### Search over biaxial strain in the (001) plane for a chosen band gap of AlB2PN2 (I-4m2)

The task is to find the biaxial strain in the (001) plane at which the band gap of AlB2PN2 (I-4m2) reaches 0.970 eV, within 0.007 eV. Each run is an LDA calculation in SIESTA 5.4.2. The workflow accepts -2.4, -1.2, 0, +1.2 and +2.4 % as settings and no others.

At +1.2 %, the first run yields 0.928 eV. Too low, but a single run cannot show which way to move. The second run, at 0 %, yields 0.890 eV. Drawing a straight line through the last two results puts the target near +2.5 %. The next run uses +2.4 % and gives 0.968 eV. The target of 0.970 eV is met within the tolerance after three runs.